Among 12 crystals that contain silver, we look for a mean nearest-neighbour distance of 2.456 Å within 0.030 Å. Candidates are run one after another with PBEsol in VASP 6.6.1. For guidance, the known mean atomic mass of every candidate is listed here.

| candidate | mean atomic mass (u) |
|---|---|
| Ag2PdSn (Pmmn) | 110.22 |
| CdCuAgGeTe4 (I-4) | 108.36 |
| Ag2PdBr4 (P4/mmm) | 91.68 |
| CrAgO2 (R3m) | 47.97 |
| ScAgSeS (R3m) | 65.96 |
| Ag2AuSn (P-6m2) | 132.85 |
| In4AgAu2Sn3 (Amm2) | 131.72 |
| FeCo2Ni4Ag (Pmm2) | 64.54 |
| Cu4Ag3Pt (Pmm2) | 96.61 |
| KAgB2H8 (P3m1) | 14.72 |
| Ag3Pt (Cmmm) | 129.67 |
| Ag3AuSn4 (P2/m) | 124.43 |

For crystals that contain silver, earlier results mostly pair a higher mean atomic mass with a larger mean nearest-neighbour distance. Candidates are picked with this in mind. For In4AgAu2Sn3, the first candidate, the result is 3.034 Å. Above target, so we choose a lower mean atomic mass. Ag2PdBr4 (91.68 u) gives 2.593 Å. A linear estimate based on the last two results gives a mean atomic mass of about 79.24 u. Of the remaining crystals, ScAgSeS is closest at 65.96 u, and its result is 2.640 Å. The rule of thumb fails for ScAgSeS, whose result moved away from the target. Mean atomic mass is not everything, so we keep going. With the result too high, we turn to CrAgO2, which has a lower mean atomic mass (47.97 u). Result: 2.017 Å. The linear estimate from the last two results is a mean atomic mass of about 60.65 u. FeCo2Ni4Ag, with 64.54 u, is nearest among those left and gives 2.457 Å. The search is therefore over: this crystal meets 2.456 Å.